Finding the biaxial strain in the (111) plane that gives CoSi (CsCl type) a chosen maximum zone-centre phonon frequency without LO shift

We want to know at which biaxial strain in the (111) plane the maximum zone-centre phonon frequency without LO shift of CoSi (CsCl type) reaches 334.71 cm⁻¹, within 4.00 cm⁻¹. We answer this with PBE calculations in the unnamed code. Runs are available at 0, +1.2, +2.4 and +3.6 % and at no other settings.

The search opens with a run at 0 %, which gives 261.81 cm⁻¹. With the starting setting at the edge of what is available and its result below the target, the search can only proceed in one direction. It moves to +1.2 %, where the calculation returns 287.58 cm⁻¹. At +3.6 %, the available setting closest to the linear estimate of +3.4 % from the last two runs, the result is 332.76 cm⁻¹. With this result inside the tolerance, we stop after three runs.